Target: a volume per atom of 22.258 Å³, within 0.500 Å³, among 10 crystals that contain germanium. Each candidate is calculated with r2SCAN in VASP, one after the other.

Each candidate's mean atomic mass is available in advance and appears in the table below.

```
candidate           mean atomic mass (u)
Si2Ge3SnPbC (Pmm2)                  76.5
Si3Ge5Pb2 (Imm2)                    86.2
Si14GePb (P-42m)                    42.1
Sc2Ge2O7 (C2/c)                     31.6
LaRh2Ge2 (I4/mmm)                   98.0
Sc3Co2Ge3 (Cmcm)                    58.8
KLaGeO4 (P4/nmm)                    44.9
SiGeSn2O8 (Pmmn)                    38.8
CdCu2GeTe4 (I-42m)                 102.8
ZnCdGe4O10 (Amm2)                   39.3
```

In crystals that contain germanium, the volume per atom is mostly larger when the mean atomic mass is higher, as earlier results show. The search uses this trend to pick candidates.

For Si14GePb, the first candidate, the result is 21.276 Å³. The result lies below the target. Next is Sc3Co2Ge3, whose mean atomic mass of 58.8 u is higher, and the calculation gives 16.319 Å³. The result for Sc3Co2Ge3 moved away from the target, against the rule of thumb, so mean atomic mass is not all that counts. The search continues. With the value too low, Si3Ge5Pb2 follows, with a higher mean atomic mass of 86.2 u. It yields 24.821 Å³. The last two results define a straight line that meets the target at a mean atomic mass of about 77.9 u. The nearest remaining candidate, Si2Ge3SnPbC at 76.5 u, yields 22.386 Å³. The result is close enough to the target, and the search stops at this crystal.